I looked for the share of In replaced by Ga that brings the mean nearest-neighbour distance of InSe (P-6m2) to 2.642 Å, within 0.010 Å, using rev-vdW-DF2 in VASP. Runs are limited to 0, 12.5, 50, 87.5 and 100 %, and no other settings are available.

Starting at 50 %, the result is 2.519 Å. Too low. With only one point it isn't clear which way to move, so I tried 12.5 % next and got 2.636 Å. Good enough, as it's inside the tolerance, and the search ends there.